# Target effective hole mass within crystals that contain selenium

This search covers 8 crystals that contain selenium. It seeks an effective hole mass of 0.40 mₑ (tolerance 0.02 mₑ) and calculates it with AM05 in VASP for one candidate at a time. The geometries come from an earlier relaxation with r2SCAN.

The table lists the minimum direct gap of every candidate, taken from earlier calculations.

| candidate | structure | minimum direct gap (eV) |
|---|---|---|
| Al3CuP2Se2 | P-4m2 | 1.0 |
| Ga2HgSe4 | I-4 | 1.0 |
| La2ScAlSe6 | Fm-3m | 0.8 |
| Sr2Cu2SeSF2 | P4mm | 1.4 |
| ZnCdSe2 | P-4m2 | 0.8 |
| CaSeO4 | I4_1/a | 3.7 |
| MgCd5Te4Se2 | P3m1 | 0.5 |
| Sr2Au2SeSF2 | P4mm | 0.3 |

Guide for crystals that contain selenium, from earlier results: a larger minimum direct gap mostly comes with a larger effective hole mass.

The search starts with Al3CuP2Se2, which gives 0.55 mₑ. Too high, so next is La2ScAlSe6, with its smaller minimum direct gap (0.8 eV). It comes out at 0.41 mₑ. This is the crystal the search was for, and no further candidate is checked.